Among 13 crystals of four elements, one with a formation energy of -0.7456 eV/atom, within 0.0800 eV/atom, is sought. Calculations use HSE06 in VASP, for one candidate at a time. The table below gives the mean nearest-neighbour distance of every candidate. These values come from earlier calculations.

```
candidate           mean nearest-neighbour distance (Å)
ZrGe2SnO6 (P4/mmm)                               2.1740
YCu3Bi2O6 (C2/m)                                 1.9559
Al3Ga2InP6 (P3m1)                                2.3821
Ba2BiSbO6 (R-3)                                  2.1804
LaLuAl2O6 (P-3m1)                                1.9378
AlCd2CuTe4 (I-42m)                               2.6903
LaScAu2O4 (C2/m)                                 2.0700
Mg2AlGa3O8 (R-3m)                                1.9483
Li8TiSnO8 (Amm2)                                 1.9053
SrCa2AsN (P4/mmm)                                2.6148
AlGaAg2O4 (P-6m2)                                1.9961
In4CdP4S (R3m)                                   2.5322
LaAlAg2O4 (C2/m)                                 2.0234
```

Earlier results for crystals of four elements show that those with a larger mean nearest-neighbour distance mostly have a higher formation energy. This guides the choice of candidate.

First comes In4CdP4S. Its result is -0.4025 eV/atom.

This lies above the target. We therefore try Al3Ga2InP6, whose mean nearest-neighbour distance is smaller, at 2.3821 Å. Its result is -0.5633 eV/atom.

A linear estimate from the last two results points to a mean nearest-neighbour distance near 2.2119 Å. The closest remaining candidate is Ba2BiSbO6 (2.1804 Å). Its result is -2.0966 eV/atom.

No crystal was found. The window for the mean nearest-neighbour distance was 2.1804 Å to 2.3821 Å. This window follows from the data and from the rule behind the search. None of the untried candidates falls inside it. The closest result was -0.5633 eV/atom, for Al3Ga2InP6.